# Adjustment of biaxial strain in the (0001) plane to set the minimum direct gap of LuYO3 (P3m1)

The biaxial strain in the (0001) plane at which LuYO3 (P3m1) has a minimum direct gap of 4.034 eV (tolerance 0.005 eV) is determined from a series of PBE calculations with GPAW. Calculations are available only at -1, 0, +1 and +2 %.

The first run, at 0 %, gives 4.098 eV. The result lies above the target. To find out which way the value moves, a run at -1 % is made, giving 4.138 eV. The straight line through the previous two results meets the target at roughly +1.6 %, so the next run is at +2 %, the closest setting available. It gives 4.034 eV. This is within the tolerance of the target, and the search ends.

Complete list of runs, in order of execution:

| strain (%) | minimum direct gap (eV) |
|---|---|
| 0 | 4.098 |
| -1 | 4.138 |
| 2 | 4.034 |